Target: a formation energy of -0.93 eV/atom, within 0.03 eV/atom. The candidates are 10 crystals that contain tantalum. We run r2SCAN calculations in the unnamed code, one crystal after another. Earlier calculations give the mean nearest-neighbour distance of each candidate. The table below lists them.

| candidate | mean nearest-neighbour distance (Å) |
|---|---|
| TaVN (P3m1) | 2.06 |
| TaMoCN (P-6m2) | 2.10 |
| Ta8Ni3Pt (I4_122) | 2.56 |
| LiTaSe3 (R3c) | 2.48 |
| ZrTaSi2 (R-3m) | 2.61 |
| TaSi2 (Fddd) | 2.53 |
| HfTa3CN3 (Pm-3m) | 2.22 |
| TaV2Ge6 (C222) | 2.59 |
| Ta3MoC2 (P3m1) | 2.16 |
| TaNbGe2 (P-6m2) | 2.55 |

The choice is guided by earlier results for crystals that contain tantalum. They show that a larger mean nearest-neighbour distance mostly comes with a higher formation energy.

First up is TaNbGe2, with a formation energy of 0.22 eV/atom. This is too high. So we pick a crystal with a smaller mean nearest-neighbour distance: TaVN, at 2.06 Å. It gives -0.94 eV/atom. This crystal meets the target of -0.93 eV/atom within the tolerance. We stop here, after two runs.